**Search over biaxial strain in the (001) plane for a chosen minimum direct gap of Al4SiGeS10 (Pmn2_1)**

This search looks for the biaxial strain in the (001) plane at which the minimum direct gap of Al4SiGeS10 (Pmn2_1) hits 2.13 eV to within 0.01 eV, using PBE as implemented in VASP. Calculations can be done at -0.8, 0, +0.8 and +1.6 %, and at no other setting.

At 0 % the result is 2.08 eV.

Below target. To learn which way the value moves, we run at +1.6 % as well and obtain 1.96 eV.

A linear estimate from the last two runs points to about −0.67 %. We run at the closest available setting, −0.8 %, and get 2.13 eV.

That meets the target of 2.13 eV within the tolerance, so no further runs are needed.